**Selecting from crystals of space group P3m1 by minimum direct gap**

Which of 8 crystals of space group P3m1 has a minimum direct gap of 0.70 eV, to within 0.09 eV? We calculate the minimum direct gap with vdW-DF-cx in Quantum ESPRESSO, one candidate at a time. Structural relaxation was carried out earlier with rev-vdW-DF2 and not repeated for these calculations.

We already have the mean atomic mass for all candidates. These values are listed here.

| candidate | mean atomic mass (u) |
|---|---|
| W4Te7Se | 142.3 |
| Ca3SnI8 | 104.5 |
| Ca3SnCl8 | 43.5 |
| Ca3SnBr8 | 73.2 |
| InBiS2 | 97.0 |
| Mo4Te7Se | 113.0 |
| PbBi2Sb2Te7 | 146.8 |
| SnBi2Sb2Te7 | 139.4 |

The choice is guided by what earlier results show for crystals of space group P3m1, namely that a higher mean atomic mass mostly comes with a smaller minimum direct gap.

The first candidate is PbBi2Sb2Te7, with a minimum direct gap of 0.21 eV.

To bring the value up, we pick SnBi2Sb2Te7, whose mean atomic mass of 139.4 u is lower. This yields 0.17 eV.

Here the rule of thumb fails, since SnBi2Sb2Te7 moves the result away from the target. We bear in mind that the mean atomic mass is not all that counts and continue. To bring the value up, we pick Mo4Te7Se, whose mean atomic mass of 113.0 u is lower. This yields 0.63 eV.

So this crystal is the answer, matching 0.70 eV closely enough.